The task is to find which of 11 crystals with the wurtzite structure has a band gap of 1.357 eV, within 0.100 eV. The band gap is calculated for one candidate at a time, with HSE06 in PySCF. All structures had been relaxed with PBEsol before the properties were calculated with a different method. What we know beforehand is the mean atomic mass of every candidate, listed here:

| candidate | mean atomic mass (u) |
|---|---|
| LiCl | 21.2 |
| HgS | 116.3 |
| HgTe | 164.1 |
| ZnTe | 96.5 |
| SiC | 20.0 |
| CdS | 72.2 |
| CuCl | 49.5 |
| SnS | 75.4 |
| CuH | 32.3 |
| CdSe | 95.7 |
| GeSe | 75.8 |

Earlier results for crystals with the wurtzite structure show that those with a higher mean atomic mass mostly have a smaller band gap, and we use this to guide the choice of the next candidate.

SiC is calculated first, and its band gap is 3.298 eV. The value is too high. A higher mean atomic mass should help, so we take CdS, whose mean atomic mass is 72.2 u, and obtain 1.958 eV. On a straight line through the last two points, the target corresponds to a mean atomic mass of about 95.6 u. We therefore take CdSe, whose mean atomic mass of 95.7 u is the closest left, and obtain 1.318 eV. This crystal satisfies the target of 1.357 eV, which ends the search.